I want to find, among 13 crystals that contain oxygen, one with a band gap of 1.2 eV, within 0.1 eV. I compute the candidates one after another with PBE+D3(BJ) in CP2K. For the structures, I used those obtained earlier by relaxation with PBEsol.

For every candidate I already have the mean atomic mass:

| candidate | structure | mean atomic mass (u) |
|---|---|---|
| ZnSnO3 | R-3 | 46.4 |
| LaGaO3 | cubic perovskite | 51.3 |
| MgZn4O5 | Cm | 36.6 |
| LiAg7O4 | C2/m | 68.8 |
| Ba2SnPbO6 | P4/mmm | 69.7 |
| SnO2 | P6_3/mmc | 50.2 |
| CdSnO3 | R-3 | 55.8 |
| MgSiO3 | P2_1/c | 20.1 |
| GeSnO4 | P-42_1m | 42.6 |
| AlAuO2 | P3m1 | 64.0 |
| La2AlGaO6 | P4/mmm | 47.1 |
| Zn2Al2GaInO8 | C2/m | 35.5 |
| LiAg3O2 | Ibam | 60.4 |

I guide the choice by a trend seen in earlier results for crystals that contain oxygen: those with a higher mean atomic mass mostly have a smaller band gap.

1. The first candidate is MgSiO3, which gives 4.8 eV.
2. Too high. The next candidate has a higher mean atomic mass: CdSnO3 (55.8 u). The result is 1.1 eV.

This crystal is the one I was looking for, so the search ends here.